For Sr2HfTiO6 (Amm2), we looked for the biaxial strain in the (100) plane at which the mean nearest-neighbour distance was 2.0983 Å, give or take 0.0010 Å. We ran MACE-MPA-0 in MACE at one setting after another. We restricted ourselves to -3, -1.5, 0, +1.5 and +3 %, because no calculations could be carried out at any other setting.

Our first run was at 0 %. It gave 2.0852 Å. The value was below the target, but a single run did not show the direction to move in. We tried -1.5 % next and got 2.0907 Å. A linear estimate from the last two runs put the target near -3.6 %. We used -3 %, the closest setting we could take, and obtained 2.0979 Å. The run at -3 % gave 2.0979 Å, which met the target. In total we made three runs.